Bismuth-doped crystals: screening for a given change in volume per atom

This page records a search among 9 bismuth-doped crystals for a change in volume per atom of −1.1 % (tolerance 0.2 %). Calculations were done one by one with PBEsol in VASP 6.6.1.

From earlier calculations I have the distance to the site's neighbours for every candidate:

<table>
<tr><th>candidate</th><th>crystal structure</th><th>defect</th><th>mean distance to neighbours (Å)</th></tr>
<tr><td>ZnCdSn2O6</td><td>R3</td><td>Bi-doped, cell of 40 atoms</td><td>2.232</td></tr>
<tr><td>Ba2Sn</td><td>Pnma</td><td>Bi-doped, cell of 24 atoms</td><td>3.717</td></tr>
<tr><td>Si3Sn3N8</td><td>Pm</td><td>Bi-doped, cell of 28 atoms</td><td>2.194</td></tr>
<tr><td>Zn</td><td>fcc</td><td>Bi-doped, cell of 27 atoms</td><td>2.883</td></tr>
<tr><td>Si5SnC6</td><td>P3m1</td><td>Bi-doped, cell of 48 atoms</td><td>2.183</td></tr>
<tr><td>CdTe</td><td>wurtzite</td><td>Bi-doped, cell of 36 atoms</td><td>2.824</td></tr>
<tr><td>TaNbN2</td><td>P-6m2</td><td>Bi-doped, cell of 48 atoms</td><td>2.406</td></tr>
<tr><td>Mg3Pb3SeS5</td><td>P3m1</td><td>Bi-doped, cell of 48 atoms</td><td>2.903</td></tr>
<tr><td>CoSbS</td><td>Pmn2_1</td><td>Bi-doped, cell of 24 atoms</td><td>2.555</td></tr>
</table>

The choice follows a trend seen earlier among bismuth-doped crystals, where a larger distance to the site's neighbours mostly goes with a smaller change in volume per atom.

I started with Bi-doped Si5SnC6, which gives 2.7 %. To bring the value down I chose Bi-doped Zn, with a larger distance to the site's neighbours (2.883 Å). It gives 6.0 %. For Bi-doped Zn the value went the wrong way despite its distance to the site's neighbours. The rule of thumb does not hold every time, and I carried on. To bring the value down I chose Bi-doped Ba2Sn, with a larger distance to the site's neighbours (3.717 Å). It gives −1.0 %. That matches the target of −1.1 % within the tolerance, so this crystal is the one, found after three runs.